We searched 11 zinc-doped crystals for a maximum gap near the Fermi level of 0.44 eV within 0.10 eV, running PBEsol in the unnamed code on one candidate at a time.

The table below lists the change in volume per atom of each candidate from earlier calculations.

| candidate | crystal structure | defect | change in volume (%) |
|---|---|---|---|
| ScGaCu2O4 | P-3m1 | Zn-doped, cell of 32 atoms | 0.75 |
| AgCl | rock salt | Zn-doped, cell of 32 atoms | 0.68 |
| SrTe | rock salt | Zn-doped, cell of 32 atoms | −0.18 |
| AlGa3In2N6 | P3m1 | Zn-doped, cell of 48 atoms | −1.40 |
| Li2ScInO4 | I-4m2 | Zn-doped, cell of 32 atoms | 1.94 |
| ScInSi2O7 | C2 | Zn-doped, cell of 44 atoms | −0.69 |
| YGaO3 | P6_3cm | Zn-doped, cell of 30 atoms | 0.48 |
| GaIn4P5 | R3m | Zn-doped, cell of 30 atoms | −1.97 |
| Mg2AlAgTe4 | I-42m | Zn-doped, cell of 40 atoms | −0.26 |
| MgCd5Te6 | P3m1 | Zn-doped, cell of 36 atoms | −1.13 |
| MgAl2O4 | Cmcm | Zn-doped, cell of 70 atoms | 0.70 |

We relied on a trend seen earlier for zinc-doped crystals, where those with a larger change in volume per atom mostly also had a larger maximum gap near the Fermi level.

First, Zn-doped MgCd5Te6 was calculated and gave 0.88 eV. Too high: the next choice was Zn-doped AlGa3In2N6, whose change in volume per atom was smaller at −1.40 %. The result was 0.60 eV. A linear estimate from the last two results gave a change in volume per atom of about −1.55 %. The closest remaining candidate was Zn-doped GaIn4P5 (−1.97 %), which gave 0.49 eV. With this result the crystal was identified, and the search was complete.